A crystal is sought among 8 crystals of space group I4/mmm whose Fermi velocity lies within 0.400 ×10⁵ m/s of 4.384 ×10⁵ m/s. The candidates are calculated in turn with WC, run in SIESTA. Structural relaxation preceded the calculations and was done with PBEsol. Known mean atomic masses of the candidates:

```
candidate	mean atomic mass (u)
MnGaNi2	61
TiAl3	32
ZrTa2	151
FeNi2	58
Al3Cu	36
Al3Ag	47
CoNi3	59
Al3Ni	35
```

For crystals of space group I4/mmm, earlier results suggest that a higher mean atomic mass usually comes with a lower Fermi velocity, so the choice follows that trend.

For Al3Cu, chosen first, the result is 12.786 ×10⁵ m/s. A candidate with a higher mean atomic mass should bring the value down. The next one is ZrTa2, whose mean atomic mass is 151 u, and it gives 3.726 ×10⁵ m/s. The value is too low. Moving to a lower mean atomic mass, we calculate MnGaNi2, whose mean atomic mass is 61 u, and obtain 4.631 ×10⁵ m/s. Its result lies within the tolerance, so this is the crystal that was looked for.